### Adjustment of pressure to set the volume per atom of GaAl3N4 (Pm-3m)

The aim was to find the pressure at which the volume per atom of GaAl3N4 (Pm-3m) reached 8.546 Å³, within 0.030 Å³. This was answered with PBEsol calculations in Quantum ESPRESSO. The set of settings was fixed in advance at 0, 4, 8 and 16 GPa, so runs could be made at these values only.

At 8 GPa, the first run gave 8.351 Å³. The next setting, 0 GPa, was chosen on the side indicated by the fact that pressure lowers the volume per atom, as the value so far was too low. It gave 8.601 Å³. With the target between the values at 0 GPa and 8 GPa, the next run was placed at 4 GPa. It gave 8.470 Å³. The search stopped here with no setting inside the tolerance. The target, 8.546 Å³, lay between the results of the adjacent settings 0 GPa and 4 GPa, and neither was within the tolerance. Of the two, 0 GPa was closer, with 8.601 Å³. A straight line between the results met the target at about 1.7 GPa.